**Finding the biaxial strain in the (11-20) plane that gives GaN (wurtzite) a chosen strain normal to the plane**

Calculations with PBEsol, run in CP2K, can tell us at which biaxial strain in the (11-20) plane the strain normal to the plane of GaN (wurtzite) comes to -1.561 %, within a tolerance of 0.200 %. It helps to keep in mind that the calculations cover just -3, -1.5, +1.5 and +3 %, and nothing beyond these settings.

A first calculation at -3 % yields 2.239 %. The value so far is too high. Since a crystal that is stretched in a plane usually gets thinner across it, the next setting to try is -1.5 %, on the side this points to. It gives 1.027 %. A linear estimate from the last two runs puts the target near +1.7 %. The nearest setting we can use is +1.5 %, and it yields -0.911 %. A straight line through the last two runs reaches the target at about +2.5 %. The nearest available setting is +3 %, which gives -1.689 %. With -1.689 % at +3 %, the -1.561 % target is met after four runs.